We searched 10 crystals that contain phosphorus for a crystal whose density of states near the Fermi level equals 0.16 states/eV per atom to within 0.02 states/eV per atom, calculating one candidate at a time with revPBE in FLEUR. The geometries used here were taken from earlier relaxations with PBE. Known values of the mean atomic mass for all candidates were as follows.

```
candidate	structure	mean atomic mass (u)
MoP	WC type	63.46
NbP	WC type	61.94
LaFe2P2	I4/mmm	62.51
LaNi2P2	I4/mmm	63.65
TaNbAsP	Imm2	94.94
InP	NiAs type	72.90
InCd2P	Cmcm	92.65
InP	rock salt	72.90
NbP	rock salt	61.94
TaP	NiAs type	105.96
```

Candidates were selected using the trend found earlier for crystals that contain phosphorus: a higher mean atomic mass mostly came with a lower density of states near the Fermi level.

A first calculation for MoP yielded a density of states near the Fermi level of 0.41 states/eV per atom.

As the last result was too high, the search moved to a higher mean atomic mass and took TaNbAsP (94.94 u), giving 0.17 states/eV per atom.

This crystal was therefore the one sought, and the search ended.